Calculations with PBE in VASP are used to find, among 11 crystals of space group Im-3m, one whose volume per atom is 11.79 Å³ within 0.50 Å³. Candidates are taken one at a time.

The table below gives the known mean atomic mass of each candidate.

| candidate | mean atomic mass (u) |
|---|---|
| Ga4ICl3 | 64.02 |
| HfAs3 | 100.81 |
| Al4Co3Ru | 48.22 |
| Hg5O3 | 131.37 |
| Li5Au3 | 78.20 |
| LiF3 | 15.98 |
| Ta3As4 | 120.36 |
| CsW3 | 171.11 |
| WSe4 | 99.94 |
| Si7Sn | 39.41 |
| Li4F | 9.35 |

For crystals of space group Im-3m, previous results indicate that the mean atomic mass and the volume per atom tend to rise together, a higher mean atomic mass mostly accompanying a larger volume per atom. The next candidate is chosen with this in mind.

The search starts with LiF3, which gives 10.58 Å³.

The result is below the target, which points to a crystal with a higher mean atomic mass. Al4Co3Ru, whose mean atomic mass is 48.22 u, gives 12.14 Å³.

Being within the tolerance, this crystal satisfies the search, and no further candidates are examined.